The question here is at which share of Ga replaced by Al the density of Ga4As3N (I-42m) reaches 4.052 g/cm³, within 0.080 g/cm³, and we answer it with SevenNet-0 calculations in SevenNet. Keep in mind, though, that runs are possible at 0, 25, 50, 75 and 100 % and nowhere in between.

The first run is at 100 %, and it comes out at 3.696 g/cm³. An extreme setting was tried first, and its value is too low. The search therefore moves to the remaining side, starting with 75 %, which yields 4.096 g/cm³. So we have hit the target of 4.052 g/cm³ within the tolerance, and it took two runs in total.